At which share of Nb replaced by W does the volume per atom of Nb (bcc) reach 16.0 Å³, within 0.1 Å³? This is answered with PBEsol calculations in Quantum ESPRESSO 7.5. The available settings are limited to 0, 25, 50, 75 and 100 %.

Run 1 at 25 % yields 16.9 Å³.

The result exceeds the target, but one point does not fix the direction. Second run at 0 %: 17.5 Å³.

The last change took the value away from the target. At 75 %, on the other side, the result is 16.0 Å³.

The target was 16.0 Å³. This result is within tolerance, and the search stops here.